### Screening crystals that contain nitrogen for a chosen value of transverse speed of sound

The question is which of 12 crystals that contain nitrogen reaches a transverse speed of sound of 5.3 km/s within 0.1 km/s. Each candidate gets its own PET-MAD-S 1.6 calculation in UPET. From earlier calculations I already have the volume per atom for every candidate, listed below.

| candidate | structure | volume per atom (Å³) |
|---|---|---|
| CuAsN2 | I-42d | 11.0 |
| HfTi2NbN4 | P2/m | 10.4 |
| TiNbN2 | P4/nmm | 10.2 |
| Ta4WMoC2N4 | Cm | 11.4 |
| ScAlGaN3 | P3m1 | 9.6 |
| WMoSiN | Pmm2 | 12.8 |
| Zr2Hf2CN3 | R-3m | 12.1 |
| TiWN2 | Pmm2 | 9.9 |
| InTlPN | R3m | 21.1 |
| Y2ScAlGaN5 | Cm | 11.9 |
| CuAsN2 | P1 | 11.7 |
| Nb4Al2CN | P-3m1 | 14.3 |

I rely on a trend seen in earlier results for crystals that contain nitrogen: those with a larger volume per atom mostly have a lower transverse speed of sound. My first calculation is for Ta4WMoC2N4. The result is 3.3 km/s. The result is too low. Next is TiWN2, whose volume per atom is smaller at 9.9 Å³, and it gives 4.5 km/s. Too low, so I move to a smaller volume per atom and pick ScAlGaN3 (9.6 Å³). The result is 5.3 km/s. This crystal meets the target within the tolerance, and I stopped after three runs.